# Matching a set substitution energy within a group of indium-doped crystals

Which of 15 indium-doped crystals has a substitution energy of 1.841 eV, within 0.200 eV? We calculate the substitution energy for one candidate at a time. Each run uses PET-OMat-S in UPET 0.3.1.

The distance to the site's neighbours of each candidate was calculated earlier. The next table gives these values.

```json
[
  {"candidate": "ZnSnO3", "crystal structure": "R-3", "defect": "In-doped, cell of 40 atoms", "mean distance to neighbours (Å)": 2.20},
  {"candidate": "MoS2", "crystal structure": "–", "defect": "In-doped, sheet, cell of 36 atoms", "mean distance to neighbours (Å)": 2.59},
  {"candidate": "ThGa2", "crystal structure": "I4_1/amd", "defect": "In-doped, +1.6% biaxial strain in the (001) plane, cell of 30 atoms", "mean distance to neighbours (Å)": 2.57},
  {"candidate": "Si7Sn", "crystal structure": "P3m1", "defect": "In-doped, cell of 32 atoms", "mean distance to neighbours (Å)": 2.55},
  {"candidate": "PtSb2", "crystal structure": "Pa-3", "defect": "In-doped, cell of 24 atoms", "mean distance to neighbours (Å)": 2.79},
  {"candidate": "Mg2Zn3CdO6", "crystal structure": "P3m1", "defect": "In-doped, cell of 48 atoms", "mean distance to neighbours (Å)": 2.28},
  {"candidate": "LiAg", "crystal structure": "R-3m", "defect": "In-doped, cell of 32 atoms", "mean distance to neighbours (Å)": 2.91},
  {"candidate": "GaBP2", "crystal structure": "R3m", "defect": "In-doped, cell of 28 atoms", "mean distance to neighbours (Å)": 2.44},
  {"candidate": "MgZnO2", "crystal structure": "P3m1", "defect": "In-doped, cell of 36 atoms", "mean distance to neighbours (Å)": 2.13},
  {"candidate": "CoNiSi4", "crystal structure": "P4/mmm", "defect": "In-doped, −1% biaxial strain in the (001) plane, cell of 24 atoms", "mean distance to neighbours (Å)": 2.47},
  {"candidate": "ZnCu2SiSe4", "crystal structure": "Pmn2_1", "defect": "In-doped, cell of 32 atoms", "mean distance to neighbours (Å)": 2.69},
  {"candidate": "Ag", "crystal structure": "fcc", "defect": "In-doped, cell of 27 atoms", "mean distance to neighbours (Å)": 2.96},
  {"candidate": "WS2", "crystal structure": "–", "defect": "In-doped, sheet, cell of 36 atoms", "mean distance to neighbours (Å)": 2.58},
  {"candidate": "Ba2SnO4", "crystal structure": "I4/mmm", "defect": "In-doped, cell of 35 atoms", "mean distance to neighbours (Å)": 2.18},
  {"candidate": "Ge3Sn", "crystal structure": "P6_3mc", "defect": "In-doped, cell of 32 atoms", "mean distance to neighbours (Å)": 2.69}
]
```

Among indium-doped crystals, a larger distance to the site's neighbours mostly goes with a lower substitution energy. This is known from earlier results. It guides the choice of candidates.

First comes In-doped Ge3Sn. The calculated substitution energy is 0.300 eV. We are below the target. Next is In-doped GaBP2, with a smaller distance to the site's neighbours of 2.44 Å. Its result is 1.323 eV. The last two results give a linear estimate. The target should lie at a distance to the site's neighbours of about 2.31 Å. Among those left, In-doped Mg2Zn3CdO6 is closest at 2.28 Å. It yields 0.215 eV. The result for In-doped Mg2Zn3CdO6 moved away from the target. This goes against the rule of thumb. So the distance to the site's neighbours is not all that counts. We continue the search. We are below the target. Next is In-doped MgZnO2, with a smaller distance to the site's neighbours of 2.13 Å. Its result is 3.588 eV. By a straight line through the last two results, we need a distance to the site's neighbours of about 2.21 Å. In-doped ZnSnO3 has 2.20 Å, the nearest value left. Its result is 1.394 eV. A linear estimate from the last two results points to a distance to the site's neighbours near 2.19 Å. The closest remaining candidate is In-doped Ba2SnO4 (2.18 Å). The result is 1.707 eV. The tolerance is met. We have found the crystal we were looking for.